Tuning the volume per atom of YSe (rock salt) by biaxial strain in the (001) plane

At which biaxial strain in the (001) plane does the volume per atom of YSe (rock salt) reach 22.58 Å³, within 0.08 Å³? We answer this with PBEsol calculations in the unnamed code. The calculations can be set up for the following settings and no others: -2, -1, 0, +1 and +2 %.

We start at 0 % and obtain 23.02 Å³. The value so far is too high. Since stretching a crystal usually gives it more volume, the next run uses −2 %. It gives 22.17 Å³. A straight line through the last two runs reaches the target at about −1.0 %. The nearest available setting is −1 %, which gives 22.59 Å³. This meets the target of 22.58 Å³ within the tolerance, and the search stops.